## Matching a required band gap within a set of crystals that contain boron

One candidate at a time, PBEsol calculations in FLEUR give the band gap of 10 crystals that contain boron, until one reaches 0.904 eV within 0.040 eV.

The mean atomic mass of each candidate is already known and is listed below.

```
candidate         mean atomic mass (u)
AlBN2 (R-3m)                        16
GaBP2 (P-4m2)                       36
MoB2 (P6_3/mmc)                     39
LiBC (P6_3/mmc)                     10
LuRuB (P-62m)                       96
NiB (Pnma)                          35
Ru2B3 (P6_3/mmc)                    47
Al2BP3 (Imm2)                       26
AlInB2N4 (P3m1)                     27
Mn2B (I4/mcm)                       40
```

Among crystals that contain boron, a higher mean atomic mass mostly goes with a smaller band gap, according to earlier results. This guides the choice of candidates.

First calculated is LuRuB. Its band gap comes out as 0.000 eV.

Too low. The next candidate, Mn2B, has a lower mean atomic mass of 40 u and gives 0.000 eV.

With the value too low, AlBN2 follows, with a lower mean atomic mass of 16 u. It yields 2.655 eV.

From the last two results, a linear estimate puts the target at about 32 u in mean atomic mass. Among those left, NiB is nearest at 35 u, and its result is 0.000 eV.

The linear estimate from the last two results is a mean atomic mass of about 29 u. The closest remaining candidate is AlInB2N4, with 27 u. It gives 0.923 eV.

The result is close enough to the target, and the search stops at this crystal.